The biaxial strain in the (0001) plane at which ZnS (P6_3mc) attains a minimum direct gap of 1.90 eV, within 0.01 eV, is sought through calculations with PBE in Quantum ESPRESSO 7.5. Values exist only at -1.6, -0.8, 0, +0.8 and +1.6 %, with no intermediate settings.

Initially, at 0 %, the value is 2.03 eV.

The value is too high, and one run does not show which way to go, so -1.6 % is tried next: 2.06 eV.

Reversing direction, the next run at +0.8 % yields 1.99 eV.

Going further in the same direction, the run at +1.6 % gives 1.90 eV.

This is within the tolerance of the target, and the search ends.

The table below gives every run in sequence.

| strain (%) | minimum direct gap (eV) |
|---|---|
| 0 | 2.03 |
| -1.6 | 2.06 |
| 0.8 | 1.99 |
| 1.6 | 1.90 |